## Be2SiSnAs4 (I-4): density as controlled by share of As replaced by Sb

The question addressed here is what share of As replaced by Sb gives Be2SiSnAs4 (I-4) a density of 5.125 g/cm³, to within 0.020 g/cm³. Each step is a calculation with PBEsol, carried out in VASP 6.6.1. The available settings are limited to 0, 25, 50, 75 and 100 %.

The first run, at 0 %, gives 4.736 g/cm³. An undershoot at the very first run, which used the outermost setting, leaves a single direction open. Moving one step in that direction, to 25 %, gives 4.898 g/cm³. On a straight-line estimate the target falls at about 60 %, so the next run is at the nearest setting, 50 %. It gives 5.038 g/cm³. A straight line through the last two runs reaches the target at about 66 %. The nearest available setting is 75 %, which gives 5.136 g/cm³. The result at 75 %, 5.136 g/cm³, is within tolerance. In total, four runs were needed.